The search described below seeks the pressure at which KHF2 (I4/mcm) has a lattice parameter a of 5.2154 Å, within 0.0200 Å, with every run done with PBEsol in Quantum ESPRESSO. Runs are available at 0, 4, 8 and 16 GPa and at no other settings, which means the setting in question can only be one of these.

The first run, at 0 GPa, gives 5.6158 Å. It is known that pressure usually shortens the lattice parameters. With the current value too high, this pointed the search toward 4 GPa, and the run there gave 5.4510 Å. A straight line through the last two runs reaches the target at about 9.7 GPa, so the nearest available setting, 8 GPa, is taken next and gives 5.3500 Å. From a straight line through the last two runs, the target should be reached at about 13.3 GPa. The next run is therefore made at 16 GPa, the nearest setting available, and gives 5.2244 Å. The result is within the tolerance of the target, which concludes the search.

The table below lists every run described above, in the order in which it was carried out.

```
pressure (GPa)   a (Å)
0               5.6158
4               5.4510
8               5.3500
16              5.2244
```